**Worked example: choosing among crystals of space group Fm-3m by effective electron mass**

Using PBE calculations in CP2K 2026.2, one crystal at a time, we look among 8 crystals of space group Fm-3m for an effective electron mass of 0.559 mₑ, within 0.009 mₑ. We start from structures that had already been relaxed with r2SCAN.

For each candidate, the band gap has been calculated before, and we gather these values in the table below.

| candidate | band gap (eV) |
|---|---|
| Li8I7Cl | 3.8 |
| Tl2SnCl6 | 2.4 |
| HfTiSn2O6 | 1.8 |
| Ba2TiSnO6 | 2.8 |
| Rb2KInF6 | 5.5 |
| Sr2ZrHfO6 | 3.5 |
| HfTiGe2O6 | 1.7 |
| Ba2ZrHfO6 | 3.3 |

Earlier results give a useful hint here. For crystals of space group Fm-3m, a larger band gap mostly goes together with a larger effective electron mass, so we can use the band gap of each candidate to guide the choice. The first candidate is Tl2SnCl6, and its effective electron mass comes out as 0.499 mₑ. Since the result is too low, we choose Ba2ZrHfO6, whose band gap of 3.3 eV is larger. The calculation gives 0.467 mₑ. This time the rule of thumb fails: Ba2ZrHfO6 lies further from the target than before, so the band gap cannot be all that counts. The search continues. Since the result is too low, we choose Li8I7Cl, whose band gap of 3.8 eV is larger. The calculation gives 0.405 mₑ. The step to Li8I7Cl went against the rule of thumb and away from the target. The band gap alone does not settle the matter, so we go on. Since the result is too low, we choose Rb2KInF6, whose band gap of 5.5 eV is larger. The calculation gives 0.561 mₑ. This crystal is therefore the one we were looking for.